### Selecting a candidate by elastic constant C11 from crystals that contain carbon

Target: an elastic constant C11 of 101.5 GPa, within 20.0 GPa, among 12 crystals that contain carbon. Each candidate is calculated in turn with PBE in the unnamed code. From earlier calculations, the formation energy of each candidate is:

| candidate | formation energy (eV/atom) |
|---|---|
| TiTaC2 (P4/mmm) | -0.842 |
| NbSiC2 (P3m1) | 0.001 |
| SiSnC2 (P6_3mc) | 0.409 |
| TaSiC2 (P3m1) | -0.060 |
| Si4SnC5 (I-4m2) | 0.011 |
| HfNbAlC (P-3m1) | -0.643 |
| GeSn2C (P-4m2) | 0.630 |
| TaAlWC (R3m) | -0.197 |
| WC (P6_3mc) | 0.473 |
| TiNbAlC (P6_3mc) | -0.691 |
| LiHgC12 (P6/mmm) | -0.116 |
| Si2Ge2SnC (P3m1) | 0.553 |

Among crystals that contain carbon, a higher formation energy has mostly gone with a lower elastic constant C11 in earlier results, and the search uses this as a guide. The first candidate is LiHgC12, and its elastic constant C11 comes out as 576.1 GPa. With the result too high, the search moves to GeSn2C, whose formation energy is 0.630 eV/atom, a higher value. It yields 112.3 GPa. This is the crystal the search was looking for, so it ends here.